The question addressed is which of 12 crystals of space group I4/mmm reaches a bulk modulus of 158 GPa, within 8 GPa. The bulk modulus is obtained candidate by candidate from MACE-MPA-0 calculations in MACE. The volume per atom of each candidate is known from earlier calculations and is listed below.

\begin{tabular}{lr}
\hline
candidate & volume per atom (Å³) \\
\hline
Fe2Pd & 13.4 \\
MgAu2 & 18.2 \\
NbAs2 & 16.9 \\
Na5Ag3O4 & 16.9 \\
La2As & 28.6 \\
HfTiTa2O8 & 10.4 \\
YGaIn2N4 & 12.8 \\
HfGa2Co2 & 14.7 \\
Hf2CrCN2 & 10.8 \\
LaY3P4 & 24.0 \\
Ti2N2O & 14.5 \\
CsMn2B2 & 19.2 \\
\hline
\end{tabular}

Earlier results for crystals of space group I4/mmm show that those with a larger volume per atom mostly have a lower bulk modulus. This guides the choice of candidates.

For Na5Ag3O4, the first candidate, the bulk modulus comes out as 41 GPa. As the result falls short of the target, the next candidate should have a smaller volume per atom. HfTiTa2O8, at 10.4 Å³, is chosen and yields 260 GPa. A linear estimate from the last two results places the target near a volume per atom of 13.4 Å³. The nearest remaining candidate is Fe2Pd, with 13.4 Å³, which yields 144 GPa. Drawing a straight line through the two most recent results, one expects the target at a volume per atom of roughly 13.0 Å³. Among those left, YGaIn2N4 (12.8 Å³) is nearest, and its result is 160 GPa. Accordingly, this is the crystal sought, and the search is concluded.